I want to find which of 9 single layers has an in-plane Young's modulus of 41 N/m, within 3 N/m. I calculate the in-plane Young's modulus one candidate at a time with PW91 in SIESTA. I list the mean nearest-neighbour distance of each candidate here, as known from earlier calculations.

| candidate | mean nearest-neighbour distance (Å) |
|---|---|
| GeTe | 2.77 |
| GeO | 1.96 |
| PbCl2 | 2.96 |
| CaO | 2.35 |
| HfSeS | 2.60 |
| MoSeS | 2.49 |
| PbI2 | 3.29 |
| PbBr2 | 3.09 |
| YTeI | 3.06 |

In earlier results for single layers, the mean nearest-neighbour distance and the in-plane Young's modulus mostly move in opposite directions, with a larger mean nearest-neighbour distance usually meaning a lower in-plane Young's modulus. This guides my choice.

For PbCl2, the first candidate, I get 16 N/m.

The value falls short, so the next candidate is GeTe, with the smaller mean nearest-neighbour distance of 2.77 Å. I get 41 N/m.

The result is close enough to 41 N/m, which makes this the crystal I was after.